### Search among crystals of three elements for a specified density

Among 12 crystals of three elements, a crystal with a density of 6.0 g/cm³ (tolerance 0.2 g/cm³) is sought. Candidates are calculated one after the other with PBEsol using Quantum ESPRESSO 7.5. Known values of the mean atomic mass are given for all candidates in the following table.

```
candidate     structure  mean atomic mass (u)
BaPbO3         P6_3/mmc                  78.5
HfTa2C3            Cmcm                  96.1
Cd2SeS           P4/mmm                  84.0
SnNF       half-Heusler                  50.6
NbAlRu2         Heusler                  80.5
VNiP       half-Heusler                  46.9
Sc6GaN7            R-3m                  31.3
Ba3GaN3          P6_3/m                  74.8
ZrZnAg2         Heusler                  93.1
TiNbC2            P-6m2                  41.2
SrTiO3              R3m                  36.7
Al4AsP3           P-43m                  34.5
```

The choice is guided by earlier results for crystals of three elements, in which the density is mostly higher where the mean atomic mass is higher.

For HfTa2C3, the first candidate, a density of 14.1 g/cm³ is calculated. As the value lies above the target, Sc6GaN7 is selected, having a lower mean atomic mass of 31.3 u. It gives 4.8 g/cm³. A straight line through the last two results puts the target at a mean atomic mass of about 39.7 u. Of the remaining candidates, TiNbC2 comes nearest (41.2 u) and gives 5.5 g/cm³. By a straight line through the last two points, the target lies near a mean atomic mass of 48.3 u. VNiP, with 46.9 u, comes closest and gives 6.0 g/cm³. The search is ended here, since this crystal is the one sought. It was found after four runs.